The question addressed is which pressure gives TiSi2 (Fddd) a density of 4.26 g/cm³ to within 0.01 g/cm³. The answer comes from a series of LDA calculations in CP2K 2026.2. The available settings are 0, 4, 8 and 12 GPa, and runs at any other setting are not possible.

The search begins at 8 GPa, where the calculation gives 4.46 g/cm³.

The latest result is too high. The next setting is taken from the side indicated by the fact that pressure raises the density, so the search proceeds to 0 GPa, where the value is 4.26 g/cm³. This result lies within the tolerance around the target of 4.26 g/cm³, so the search stops here after two runs.